Among 9 crystals that contain selenium, the question is which has a formation energy of -0.347 eV/atom, within 0.020 eV/atom. To answer it, candidates are calculated in turn with PET-MAD-S 1.6 in UPET 0.3.1. The mean atomic mass of each candidate is already known and is listed in the table below.

| candidate | mean atomic mass (u) |
|---|---|
| ScBSe3 (I-4m2) | 58.5 |
| TaNbGeSe (P1) | 106.4 |
| Mg3Zn2Cd3Se3S5 (Cm) | 58.6 |
| Sn3PbTe2Se2 (I4/mmm) | 122.1 |
| SrSn2PbSe6 (Imm2) | 100.6 |
| Zn3CdHgPbSe6 (Cm) | 99.2 |
| Mg2Pb2TeSe3 (P3m1) | 103.4 |
| Zn6Se5S (P3m1) | 68.3 |
| Sn3Te2Se (I4/mmm) | 115.1 |

Within crystals that contain selenium, the formation energy has mostly been higher where the mean atomic mass is higher, according to earlier results. This rule, limited to crystals that contain selenium, steers the choice of candidates.

1. The first candidate is SrSn2PbSe6, with a formation energy of -0.702 eV/atom.
2. Since the result lies below the target, we turn to a crystal with a higher mean atomic mass. This is Sn3Te2Se, at 115.1 u, and it gives -0.311 eV/atom.
3. A linear estimate from the last two results places the target near a mean atomic mass of 113.8 u. The closest remaining candidate is TaNbGeSe, at 106.4 u. It gives -0.502 eV/atom.

No crystal was found. Taken together, the computed values and the search rule indicate that the wanted mean atomic mass lies between 106.4 u and 115.1 u. None of the candidates not yet computed falls there. Of the crystals computed, Sn3Te2Se came closest, with -0.311 eV/atom.